We searched 10 crystals that contain nitrogen for a band gap of 1.7 eV (within 0.1 eV). The band gap of each candidate was computed in turn with evGW0@r2SCAN in VASP 6.6.1. The geometries used throughout were relaxed beforehand with HSE06, a different method from the one used for the properties. The mean atomic mass is already known for every candidate and is listed below.

```
candidate        mean atomic mass (u)
YN (rock salt)                     51
ZnCN2 (R-3m)                       26
Si3Sn3N8 (Imm2)                    39
InAlN2 (P3m1)                      42
Si2GeSn3N8 (Cm)                    43
AlGa2N3 (P3m1)                     35
SiC2N4 (Pn-3m)                     15
Sc3Al4GaN8 (Cm)                    27
Sc2GaN3 (C2/c)                     34
Sc2InN3 (C2/c)                     41
```

Earlier results for crystals that contain nitrogen show that those with a higher mean atomic mass mostly have a smaller band gap, and we use this to guide the choice among them.

We begin with AlGa2N3, whose band gap comes out at 4.2 eV.

Being above the target, this calls for a candidate with a higher mean atomic mass. YN, at 51 u, gives 0.9 eV.

From a linear estimate based on the last two results, the target corresponds to a mean atomic mass near 47 u. The closest remaining candidate is Si2GeSn3N8 (43 u), which yields 2.4 eV.

Our results, together with the rule that guided the search, narrow the mean atomic mass of the wanted crystal to a window from 43 u to 51 u. No untried candidate lies in that window, so the search ends here after three runs. The closest result was 2.4 eV for Si2GeSn3N8.